Among 10 films with (100) faces, which has an ionisation energy of 7.9 eV? We accept a deviation of 0.2 eV. The ionisation energy comes from PBEsol calculations in VASP, one candidate at a time.

We already know the mean nearest-neighbour distances from earlier calculations. They are:

| candidate | crystal structure | film | mean nearest-neighbour distance (Å) |
|---|---|---|---|
| Cd2Hg3Te4Se(100) | Imm2 | 9.1 Å | 2.709 |
| Sr2ScVO6(100) | I4/m | 8.3 Å | 1.967 |
| AgAuTe(100) | Cmcm | 4.4 Å | 2.620 |
| Al2Ga3As2P3(100) | Imm2 | 5.9 Å | 2.369 |
| NaYBi(100) | I4/mmm | 4.8 Å | 3.080 |
| AlIn2Cu3O6(100) | C2/m | 5.1 Å | 1.897 |
| SiGeO4(100) | Cmmm | 9.1 Å | 1.772 |
| KMgBi(100) | P4/nmm | 4.9 Å | 3.049 |
| ZrHfO4(100) | Cmmm | 6.8 Å | 1.985 |
| Mg2HgTe2Se(100) | Imm2 | 6.7 Å | 2.669 |

A guide for films with (100) faces: when the mean nearest-neighbour distance is larger, the ionisation energy is mostly lower. Earlier results show this.

First comes AgAuTe(100), with a result of 5.4 eV.

That is too low. So we take a crystal with a smaller mean nearest-neighbour distance: AlIn2Cu3O6(100), at 1.897 Å. It gives 5.5 eV.

The result falls short of the target, so a smaller mean nearest-neighbour distance is needed. SiGeO4(100) has 1.772 Å and gives 7.8 eV.

So this crystal is the one. The search took three runs.